We calculate the minimum direct gap of 8 crystals that contain cobalt with PW91 in GPAW, one candidate at a time, until one comes within 0.03 eV of 0.18 eV. The structures used here were relaxed beforehand with PBE. For every candidate the mean atomic mass is known in advance, as shown here.

| candidate | mean atomic mass (u) |
|---|---|
| Li2VCo3O8 (R-3m) | 26.4 |
| Li2TaCo3O8 (R-3m) | 35.7 |
| Li2Co3SbO8 (R-3m) | 31.5 |
| CoSb3 (Im-3) | 106.1 |
| Co2SbAsS2 (P2_1) | 63.1 |
| Li2NbCo3O8 (R-3m) | 29.4 |
| LiCoO2 (R-3m) | 24.5 |
| NaCoO2 (R-3m) | 28.5 |

In earlier results for crystals that contain cobalt, the minimum direct gap was mostly smaller where the mean atomic mass was higher. We use that to pick the next candidate.

We start with Li2Co3SbO8, which gives 0.83 eV. That is too high, so we move to a crystal with a higher mean atomic mass: CoSb3, at 106.1 u. It gives 0.17 eV. This is the crystal we were looking for, and the search ends here.